For YCuO2 (P6_3/mmc), we search for the strain along [0001] under uniaxial stress that brings the maximum zone-centre phonon frequency without LO shift to 750.9 cm⁻¹, accepting any result within 2.0 cm⁻¹. All runs use PBEsol in the unnamed plane-wave code. Runs are available at -1.6, -0.8, 0, +0.8 and +1.6 % and at no other settings.

We begin at 0 % and obtain 729.7 cm⁻¹.
The result is lower than wanted. Which way to move is not yet known from one run, so the next calculation is at -1.6 %. It gives 749.9 cm⁻¹.
That is within the tolerance, and the search stops here, after two runs in total.